# Candidates from crystals of space group I-4 with a prescribed formation energy

Which of 11 crystals of space group I-4 has a formation energy of -2.8111 eV/atom within 0.1000 eV/atom? To answer this, candidates were calculated one after another using PBEsol as implemented in VASP.

The volume per atom of each candidate, as known from earlier calculations, is listed in the table below.

```json
[
  {"candidate": "ZnHgSiSe4", "volume per atom (Å³)": 24.3},
  {"candidate": "ZrGeSn2O8", "volume per atom (Å³)": 10.9},
  {"candidate": "CdAg2SiTe4", "volume per atom (Å³)": 30.6},
  {"candidate": "ZrHfNbGeO8", "volume per atom (Å³)": 10.6},
  {"candidate": "AlGaCdSe4", "volume per atom (Å³)": 25.3},
  {"candidate": "Ca2SiSnP4", "volume per atom (Å³)": 23.2},
  {"candidate": "Mg2SiPbP4", "volume per atom (Å³)": 23.4},
  {"candidate": "LiAlGeO4", "volume per atom (Å³)": 12.2},
  {"candidate": "RbKTc2O8", "volume per atom (Å³)": 17.7},
  {"candidate": "ZrHfVGeO8", "volume per atom (Å³)": 10.3},
  {"candidate": "VGaCu2Se4", "volume per atom (Å³)": 21.4}
]
```

The choice of the next candidate draws on earlier results for crystals of space group I-4, in which a larger volume per atom was mostly accompanied by a higher formation energy. We began with ZnHgSiSe4, obtaining a formation energy of -0.4129 eV/atom. The value lies above the target. The next candidate, ZrHfVGeO8, has a smaller volume per atom of 10.3 Å³ and yields -2.8490 eV/atom. The search thus ends with this crystal, whose value agrees with the target of -2.8111 eV/atom within the tolerance.